The search covers 11 crystals of four elements, looking for a density of 6.02 g/cm³ with a tolerance of 0.20 g/cm³. Each candidate is calculated separately with LDA in VASP 6.6.1.

The table gives the known mean atomic mass of every candidate.

\begin{tabular}{lr}
\hline
candidate & mean atomic mass (u) \\
\hline
Sr2TiSnO6 (P4mm) & 44 \\
HfTiVN3 (P3m1) & 53 \\
In2CdGeO6 (P-6m2) & 51 \\
Sr2HfNbO6 (I4/m) & 54 \\
AlGaBN3 (P3m1) & 25 \\
AlB3AsN3 (P3m1) & 22 \\
Lu2ScGaO6 (P-6m2) & 56 \\
Mn2Al2SiPb (P4mm) & 67 \\
LuAl2BiO6 (P4/mmm) & 53 \\
CdHgSeS (P3m1) & 106 \\
Cs2LiYF6 (Fm-3m) & 48 \\
\hline
\end{tabular}

Earlier results for crystals of four elements show that those with a higher mean atomic mass mostly have a higher density, and this guides the choice of candidates.

Calculation starts with CdHgSeS, whose density comes out at 6.75 g/cm³. This is too high, so a crystal with a lower mean atomic mass is next: Mn2Al2SiPb, with 67 u. It gives 7.18 g/cm³. The result for Mn2Al2SiPb moved away from the target, against the rule of thumb, so the mean atomic mass is not all that matters. The search continues. The next candidate, In2CdGeO6, has a lower mean atomic mass of 51 u, chosen because the last result was too high. Its result is 6.69 g/cm³. A linear estimate from the last two results places the target near a mean atomic mass of 29 u. The closest remaining candidate is AlGaBN3 (25 u), which yields 4.56 g/cm³. Following a straight line through the two latest results, the target lies at a mean atomic mass near 43 u, so Sr2TiSnO6 (44 u), the nearest remaining candidate, is tried and gives 5.89 g/cm³. This crystal is the one sought, which ends the search after five runs.